# Looking through films that contain gallium for the right minimum direct gap

Which of the 9 films that contain gallium has a minimum direct gap of 1.53 eV, give or take 0.10 eV? I checked one candidate at a time with r2SCAN calculations in the unnamed code.

Here is the mean nearest-neighbour distance for each candidate, taken from earlier calculations:

```
candidate,crystal structure,film,mean nearest-neighbour distance (Å)
Ga2GeTe(110),I-42d,8.4 Å,2.50
Sc4AlGaN6(010),C2/m,13.8 Å,2.10
GaInF6(11-20),R-3,7.8 Å,1.87
AlGa2As3(100),Imm2,4.0 Å,2.39
Ga2InAsP2(010),Imm2,18.0 Å,2.40
GaP(110),zinc blende,9.7 Å,2.34
Al4GaSb5(11-20),R3m,6.5 Å,2.66
AlGaO3(100),C2/m,6.0 Å,1.80
AlGa4P5(100),Imm2,3.9 Å,2.28
```

For films that contain gallium, previous results suggest that the mean nearest-neighbour distance and the minimum direct gap mostly move in opposite directions. Candidates with a larger mean nearest-neighbour distance should therefore have a smaller minimum direct gap, and I chose on that basis.

1. Starting with AlGa2As3(100), I got a minimum direct gap of 2.21 eV.
2. To bring the value down, I chose Al4GaSb5(11-20), with a larger mean nearest-neighbour distance of 2.66 Å, and it gave 0.48 eV.
3. A linear estimate from the last two results gives a mean nearest-neighbour distance of about 2.50 Å. The nearest candidate still left was Ga2GeTe(110) (2.50 Å), which gave 1.27 eV.
4. Drawing a straight line through the last two points suggests a mean nearest-neighbour distance of roughly 2.45 Å. The closest remaining candidate is Ga2InAsP2(010), at 2.40 Å, which gave 1.31 eV.

The search has come to an end without a match. Going by the results so far and the rule that guided the search, the crystal we want should have a mean nearest-neighbour distance between 2.39 Å and 2.40 Å, but none of the untried candidates falls in that range. The closest I got was Ga2InAsP2(010), at 1.31 eV.